## Searching crystals that contain germanium for a target maximum zone-centre phonon frequency without LO shift

We ask which of 13 crystals that contain germanium has a maximum zone-centre phonon frequency without LO shift of 289.1 cm⁻¹, within 40.0 cm⁻¹. We compute the maximum zone-centre phonon frequency without LO shift for one candidate at a time with SevenNet-l3i5+D3(BJ) in SevenNet 0.13.0.

Each candidate is listed with its known mean atomic mass.

```
candidate,mean atomic mass (u)
Al4GeO8 (C2/m),23.73
GeCO4 (F-43m),24.77
BaGe2SnO7 (Imma),46.66
CdAu2GeSe4 (I-42m),111.86
Cu2GeSnO6 (R3),41.44
GeC3O8 (C2),19.72
MgCdGe2O6 (R3),37.80
Ge3As4 (I-43d),73.94
Sc2HfGeO7 (Cmc2_1),41.18
Hf2SiGeO8 (I-4),48.81
GeSnBi4Te8 (Cm),146.29
Li8GeO6 (R-3),14.94
Cd2GeSnO6 (R3),51.22
```

In earlier results for crystals that contain germanium, a higher mean atomic mass usually accompanies a lower maximum zone-centre phonon frequency without LO shift. Candidates are chosen with this in mind.

The first candidate is CdAu2GeSe4. Its maximum zone-centre phonon frequency without LO shift comes out as 215.8 cm⁻¹. The value lies below the target, so we move to a lower mean atomic mass. Ge3As4 has 73.94 u and gives 234.3 cm⁻¹. This falls short of the target. The next candidate has a lower mean atomic mass. We choose Hf2SiGeO8, with 48.81 u, which yields 828.7 cm⁻¹. The result is too high. We therefore pick a crystal with a higher mean atomic mass: Cd2GeSnO6, at 51.22 u. It gives 695.1 cm⁻¹. A total of four runs did not yield the wanted crystal. The search rule, together with these results, points to a mean atomic mass between 51.22 u and 73.94 u. None of the untried candidates has a mean atomic mass within these bounds. The result closest to the target was that of Ge3As4, at 234.3 cm⁻¹.